Sought: the pressure that brings the mean nearest-neighbour distance of Mo (bcc) to 2.689 Å, within 0.001 Å. Each run uses vdW-DF-C09 in SIESTA. Only the settings 0, 2.5, 5, 7.5 and 10 GPa are available for calculation, and no values in between can be run.

Starting at 0 GPa, the result is 2.718 Å. It is known that pressure usually brings the atoms closer together. Because the current value is too high, the next run used 5 GPa and obtained 2.702 Å. By a straight line through the last two runs, the target lies at about 9.1 GPa. Taking the nearest setting, 10 GPa, the result is 2.688 Å. Since the result is within the tolerance, the search ends.